This section searches 10 crystals of space group P2/m for a transverse speed of sound of 4.76 km/s, with a tolerance of 0.09 km/s. The transverse speed of sound of each candidate is computed in turn with MACE at the MACE-MPA-0 level. For each candidate, the mean nearest-neighbour distance is already known from earlier calculations and is shown in the table.

<table>
<tr><th>candidate</th><th>mean nearest-neighbour distance (Å)</th></tr>
<tr><td>Y2Sc2AlInP6</td><td>2.7006</td></tr>
<tr><td>LiAu2Pt</td><td>2.7797</td></tr>
<tr><td>MnFe2Ni</td><td>2.5191</td></tr>
<tr><td>Y2Sc2AlInSb6</td><td>2.9917</td></tr>
<tr><td>GaInCu2O4</td><td>1.9193</td></tr>
<tr><td>Y2Sc2AlInAs6</td><td>2.7885</td></tr>
<tr><td>Al2CuPt</td><td>2.6106</td></tr>
<tr><td>TiTaNb2C4</td><td>2.2126</td></tr>
<tr><td>Y2Sc2AlInN6</td><td>2.2701</td></tr>
<tr><td>CoCu5</td><td>2.5224</td></tr>
</table>

Among crystals of space group P2/m, a larger mean nearest-neighbour distance has mostly gone together with a lower transverse speed of sound in earlier results, and the choice was made accordingly.

1. The first candidate is Y2Sc2AlInAs6, with a transverse speed of sound of 2.49 km/s.
2. Because the result is too low, TiTaNb2C4 is calculated next, as its mean nearest-neighbour distance of 2.2126 Å is smaller. It gives 4.80 km/s.

The result matches the target of 4.76 km/s, so this is the crystal sought. The search took two runs.